The aim is to find the biaxial strain in the (0001) plane that brings the mean nearest-neighbour distance of NaLiS2 (P3m1) to 2.4623 Å, within a tolerance of 0.0010 Å. The calculations are carried out with PBEsol in GPAW 26.7.0. The accessible settings are limited to -1.5, -0.75, 0, +0.75 and +1.5 %, and the answer is therefore confined to these values.

The initial run at 0 % returned 2.4473 Å. Given that stretching a crystal usually moves its atoms apart, a value that is too low indicates on which side the next setting should lie. Accordingly, +0.75 % was chosen and gave 2.4545 Å. A linear estimate from the last two results places the target near +1.56 %. The run at +1.5 %, the closest setting available, gave 2.4617 Å. This meets the target of 2.4623 Å: at +1.5 %, the result is 2.4617 Å. The search took three runs.